**Finding the strain along the line at right angles to a shortest lattice vector under uniaxial stress that gives BiSbTe2Se (single layer) the minimum direct gap we want**

Suppose we want the minimum direct gap of BiSbTe2Se (single layer) to be 0.980 eV, give or take 0.010 eV. What strain along the line at right angles to a shortest lattice vector under uniaxial stress is needed? Calculations with r2SCAN, using GPAW, will tell us. We are limited to a fixed set of settings here, namely 0, +1.5, +3 and +4.5 %, so no other values can be chosen.

A first run at 0 % returns 1.155 eV. Our first run sat at one end of the range of settings, and the value it gave was too high. The only way forward is towards the other end, so we try +1.5 % next and obtain 1.086 eV.

If we draw a straight line through the last two results, it meets the target at roughly +3.8 %. We therefore run at +4.5 %, the closest available setting, and get 0.860 eV. Using a linear estimate based on the last two runs, the target should lie at about +2.9 %. We try +3 %, the nearest available setting, which gives 0.984 eV. This lies within the tolerance, so the search is finished after four runs.